Pressure as a control on the mean nearest-neighbour distance of NbAlRu2 (Heusler)

We sought the pressure at which the mean nearest-neighbour distance of NbAlRu2 (Heusler) reached 2.666 Å to within 0.001 Å, using PET-OMat-S calculations in UPET 0.3.1. The available runs covered 0, 1.5, 3 and 4.5 GPa and no other settings.

The search began at 0 GPa, with a result of 2.683 Å. Because pressure usually brings the atoms closer together, and the value so far was too high, we moved to 3 GPa. It gave 2.672 Å. A linear estimate from the last two runs put the target near 4.6 GPa, so we ran at 4.5 GPa, the closest setting available. It gave 2.666 Å. This met the target of 2.666 Å within the tolerance after three runs in total.